Here's the question. At what biaxial strain in the (0001) plane does the minimum direct gap of Ga8Se5S3 (P3m1) reach 1.30 eV, within 0.04 eV? We answer it with PBEsol+D3(BJ) calculations in GPAW. We can't pick any setting we like. We can run at -1, 0, +1 and +2 %, and only there.

At +1 %, the result is 0.82 eV. That's our starting point. That's too low. One run doesn't tell us which way to go. So we try +2 % next. It gives 0.60 eV.

A linear estimate from the last two runs says about −1.2 %. Closest available is −1 %. It gives 1.30 eV. That is inside the tolerance. We end the search after three runs.

Let's put all the runs in one table, first to last.

```
strain (%)  minimum direct gap (eV)
1                              0.82
2                              0.60
−1                             1.30
```